To find which of 11 sheets that contain boron reaches a minimum direct gap of 4.10 eV within 0.10 eV, the candidates are calculated in turn with rev-vdW-DF2 in VASP.

Before the search begins, the mean nearest-neighbour distance of each candidate is taken from earlier calculations and listed in the table that follows.

| candidate | form | mean nearest-neighbour distance (Å) |
|---|---|---|
| BP | 5 layers | 1.853 |
| BN | parallel, N over N | 1.449 |
| AlB5N6 | single layer | 1.488 |
| AlBCO | single layer | 1.711 |
| BAs | 4 layers | 1.956 |
| BSb | single layer | 2.156 |
| B2AsN | single layer | 1.600 |
| B2SeC | 2 layers | 1.745 |
| InB2N3 | 3 layers | 1.568 |
| B2O3 | 3 layers | 1.374 |
| B3P2N | 2 layers | 1.595 |

For sheets that contain boron, earlier results indicate that the minimum direct gap is mostly smaller where the mean nearest-neighbour distance is larger. The search uses this to decide which candidate to try. The search begins with BP, which gives 0.65 eV. Because the value is too low, the search turns to B2O3, which has a smaller mean nearest-neighbour distance (1.374 Å). The calculation gives 5.27 eV. The last two results, joined by a straight line, meet the target at a mean nearest-neighbour distance of about 1.495 Å. Of the remaining crystals, AlB5N6 (1.488 Å) is closest. It gives 3.23 eV. By a straight line through the two latest results, the target lies near a mean nearest-neighbour distance of 1.439 Å. So next is BN, at 1.449 Å: 4.08 eV. This crystal is the one that was looked for, so the search ends here.